## Locating, among crystals that contain antimony, a crystal of given volume per atom

The question here is which of 8 crystals that contain antimony has a volume per atom of 23.13 Å³, to within 0.40 Å³. I calculated the volume per atom of the candidates one after another with LDA, using VASP. For all candidates the mean atomic mass is available beforehand. I list it in the following table.

```json
[
  {"candidate": "AuSb2", "structure": "Pa-3", "mean atomic mass (u)": 146.83},
  {"candidate": "Al2SbP", "structure": "R-3m", "mean atomic mass (u)": 51.67},
  {"candidate": "CaCdSb", "structure": "P-62m", "mean atomic mass (u)": 91.42},
  {"candidate": "AlGaBSb3", "structure": "Imm2", "mean atomic mass (u)": 78.80},
  {"candidate": "Al3In3SbP5", "structure": "Cm", "mean atomic mass (u)": 58.50},
  {"candidate": "Cs8Mg4SbAs3I4", "structure": "P1", "mean atomic mass (u)": 100.73},
  {"candidate": "Li3Sb", "structure": "Fm-3m", "mean atomic mass (u)": 35.65},
  {"candidate": "GaAlSb2", "structure": "P-4m2", "mean atomic mass (u)": 85.06}
]
```

The choice of candidates was guided by earlier results for crystals that contain antimony, in which a higher mean atomic mass was mostly accompanied by a larger volume per atom.

I started the search with Al2SbP, whose volume per atom came out as 19.06 Å³. This is too low, so I turned to a crystal with a higher mean atomic mass: GaAlSb2, whose mean atomic mass is 85.06 u. It gave 28.33 Å³. Drawing a straight line through the two most recent points, I expect the target at a mean atomic mass of roughly 66.33 u. I therefore calculated Al3In3SbP5, whose mean atomic mass of 58.50 u is the closest left, and obtained 23.66 Å³. After three runs, the search ends without a match. The results so far, together with the rule that guided the search, place the wanted crystal at a mean atomic mass between 51.67 u and 58.50 u, yet none of the untried candidates falls in that interval. The closest value I obtained was 23.66 Å³, for Al3In3SbP5.